Here we want to know what pressure brings the lattice parameter a of PtSi (Pnma) to 5.52 Å, within a tolerance of 0.01 Å. Each step is a calculation with LDA using SIESTA 5.4.2. In this tutorial, the only settings we can run are 0, 3, 6 and 12 GPa.

The first calculation, at 0 GPa, gives 5.57 Å. So far the value is too high. Since pressure usually shortens the lattice parameters, the next setting should lie on the side this points to, so we try 3 GPa. It gives 5.54 Å. Using a straight line through the two latest results, the estimate is about 5.0 GPa. The closest setting we can use is 6 GPa, and it yields 5.52 Å. That is within the tolerance of the target, so the search is finished.